Screening films that contain nitrogen for a wanted band gap

Target: a band gap of 1.0 eV, within 0.1 eV, for one of 15 films that contain nitrogen. Calculations are done one at a time with r2SCAN in VASP 6.6.1.

Listed here: mean nearest-neighbour distance for every candidate, taken from earlier calculations.

| candidate | crystal structure | film | mean nearest-neighbour distance (Å) |
|---|---|---|---|
| Sc2AlN3(001) | I4/mmm | 19.6 Å | 2.07 |
| Al2PN(100) | P-4m2 | 8.9 Å | 2.03 |
| InAlN2(11-20) | P3m1 | 5.0 Å | 1.93 |
| Nb3CN2(010) | Amm2 | 4.6 Å | 2.01 |
| Ga3AlN4(010) | Cm | 4.7 Å | 1.85 |
| TaNbN2(11-20) | P-6m2 | 4.4 Å | 2.10 |
| ZrHf4N5(010) | Immm | 6.8 Å | 2.19 |
| ScInN2(010) | Pmc2_1 | 18.3 Å | 2.10 |
| AlGaAsN(11-20) | R3m | 7.1 Å | 2.00 |
| Ga5P4N(100) | Imm2 | 3.7 Å | 2.11 |
| Al3InN4(010) | Cm | 4.8 Å | 1.86 |
| ZrTiCN(110) | P4/mmm | 4.5 Å | 2.13 |
| SrCaN(110) | P2/m | 9.5 Å | 2.41 |
| BaCSNCl(010) | P2_1/m | 9.3 Å | 1.96 |
| Ge2N2O(110) | Cmc2_1 | 4.9 Å | 1.75 |

Choice of candidate uses a trend from earlier results: among films that contain nitrogen, those with a larger mean nearest-neighbour distance mostly have a smaller band gap.

For ZrTiCN(110), taken first, the band gap is 0.0 eV. The result lies below the target. The next candidate therefore has a smaller mean nearest-neighbour distance: Nb3CN2(010), at 2.01 Å, which gives 0.0 eV. The result is below target. Next comes Al3InN4(010), whose mean nearest-neighbour distance is smaller at 1.86 Å, and it gives 1.5 eV. Drawing a straight line through the two latest points gives a mean nearest-neighbour distance of roughly 1.91 Å. InAlN2(11-20), with 1.93 Å, is nearest and yields 0.9 eV. It meets the target of 1.0 eV. This is the crystal sought.